## Selecting from crystals that contain phosphorus by estimated Vickers hardness

Which of 15 crystals that contain phosphorus has an estimated Vickers hardness of 6.70 GPa, within 0.20 GPa? We calculate the estimated Vickers hardness candidate by candidate with PET-MAD-S 1.6 in UPET.

We take the formation energy of each candidate from earlier calculations and collect it in the table below.

```
candidate,formation energy (eV/atom)
In5Sb3P2 (R3m),-0.24
InB2P3 (R3),-0.02
In2AsP (I-42d),-0.38
Al3GaPN3 (Cm),-0.98
GaIn6P7 (R3m),-0.38
Al5SbAs3P (Cm),-0.54
AlGaPN (Pm),-0.56
AlGa2In3P6 (Cm),-0.45
Ga6Sb3AsP2 (P3m1),-0.30
GaIn6As5P2 (R3m),-0.37
Al3Ga3AsP5 (Pmm2),-0.61
Al4As3P (P-43m),-0.64
Al2In8Sb3AsP6 (Pm),-0.31
Ga2AsP (R3m),-0.47
Ga6Sb4AsP (Cm),-0.29
```

Among crystals that contain phosphorus, a higher formation energy has mostly gone together with a lower estimated Vickers hardness in earlier results, and the search makes use of this.

The search opens with In2AsP. Its estimated Vickers hardness is 4.06 GPa. This is too low, so we take a crystal with a lower formation energy next: Al3Ga3AsP5, whose formation energy is -0.61 eV/atom. It gives 7.04 GPa. A linear estimate from the last two results places the target near a formation energy of -0.58 eV/atom. We take AlGaPN, the closest remaining candidate at -0.56 eV/atom, and obtain 9.78 GPa. With AlGaPN we move away from the target despite its formation energy. We keep searching. Since the result is too high, we go to a higher formation energy: AlGa2In3P6, at -0.45 eV/atom, gives 5.92 GPa. A straight line through the last two results puts the target at a formation energy of about -0.47 eV/atom. Among the remaining candidates Ga2AsP comes nearest (-0.47 eV/atom), and it gives 6.73 GPa. With its value inside the tolerance around the target of 6.70 GPa, this crystal completes the search after five runs.